### Finding the pressure that gives BiSbS3 (Immm) the wanted lattice parameter a

This page tracks a search: what pressure brings the lattice parameter a of BiSbS3 (Immm) to 4.3150 Å, to within 0.0030 Å? The calculations use r2SCAN+D3(BJ) in VASP. Only 0, 2, 4 and 6 GPa are available as settings for the runs.

At 0 GPa, the first calculation yields 4.3786 Å. The current value is too high. Physics tells us that pressure usually shortens the lattice parameters. On that basis we pick 4 GPa next and get 4.3311 Å.

The linear estimate from the last two runs points to about 5.4 GPa, so we run the nearest setting, 6 GPa, and get 4.3153 Å. The result falls within the tolerance, and we stop after three runs.